Calculations with PW91 in SIESTA are used to search 10 crystals of space group I4mm for one with a band gap of 0.458 eV, within 0.040 eV. Only one candidate is calculated at a time. All structures used here had been relaxed beforehand, with PBEsol. The following table gives the known mean atomic mass of every candidate.

| candidate | mean atomic mass (u) |
|---|---|
| ZrHfNbN3 | 67.4 |
| YScAlN3 | 33.8 |
| ScAlGaN3 | 30.6 |
| SrYCoO4 | 42.8 |
| KNaFeF4 | 27.7 |
| LaIrSi3 | 83.1 |
| BaSrRuO4 | 55.7 |
| Na4Zn4SiSe2C | 46.0 |
| KNaMnF4 | 27.6 |
| Hf2TiCN2 | 74.1 |

The selection is guided by earlier results for crystals of space group I4mm, in which a higher mean atomic mass mostly accompanies a smaller band gap.

The first candidate chosen is ZrHfNbN3. Its band gap is calculated as 0.000 eV.

This is too low, so a crystal with a lower mean atomic mass is taken next: BaSrRuO4, whose mean atomic mass is 55.7 u. It gives 0.000 eV.

Since the result falls short of the target, the next candidate should have a lower mean atomic mass. SrYCoO4 is chosen (42.8 u), and 0.000 eV is obtained.

The value lies below the target. A candidate with a lower mean atomic mass is therefore needed, and KNaFeF4, with 27.7 u, is calculated, giving 0.475 eV.

The crystal sought has thus been found, after four runs.